### Finding the biaxial strain in the (111) plane that sets the volume per atom of Nb3Pt (Pm-3n)

At which biaxial strain in the (111) plane does the volume per atom of Nb3Pt (Pm-3n) reach 17.10 Å³, within 0.04 Å³? Calculations with PET-OMAD-S in UPET answer this. Only the values -3, -1.5, 0, +1.5 and +3 % can be sampled in the calculations.

We start at 0 %. The result is 16.90 Å³.

The last value was too low. It is known that stretching a crystal usually gives it more volume. This points to +1.5 % as the next setting. The run gave 17.12 Å³.

This meets the target of 17.10 Å³ within the tolerance. The search ends.

By interpolation, the value would be exactly 17.10 Å³ at about +1.36 %.